Target: a density of 2.897 g/cm³ for MgO (wurtzite), within 0.050 g/cm³. Setting: pressure. Method: PW91 in GPAW 26.7.0. Runs can be done only at 0, 1.5, 3, 4.5 and 6 GPa, and at no other settings.

First up is 0 GPa, giving 2.758 g/cm³.

The current value is too low. It is known that pressure raises the density, so 1.5 GPa is the sensible next setting. It gives 2.988 g/cm³. The search ends without a match. The target of 2.897 g/cm³ falls between the results for the neighbouring settings 0 GPa and 1.5 GPa, and both miss the tolerance. 1.5 GPa comes closest with 2.988 g/cm³. Interpolating linearly puts the target at roughly 0.9 GPa.